### Tuning the maximum zone-centre phonon frequency without LO shift of In6As5N (P31m) by biaxial strain in the (10-10) plane

Search for the biaxial strain in the (10-10) plane that brings the maximum zone-centre phonon frequency without LO shift of In6As5N (P31m) to 468.79 cm⁻¹, within 1.00 cm⁻¹. The values are calculated with PBEsol in the unnamed plane-wave code. The set of possible settings is fixed. It consists of -1, -0.5, 0, +0.5 and +1 %.

Start at 0 %. Result: 479.68 cm⁻¹.

This is too high. One run does not show the direction. A second run at +0.5 % gives 474.71 cm⁻¹.

Draw a straight line through the last two results. It meets the target at roughly +1.10 %. Next run: +1 %, giving 469.15 cm⁻¹.

That meets the tolerance, and the search stops after three runs.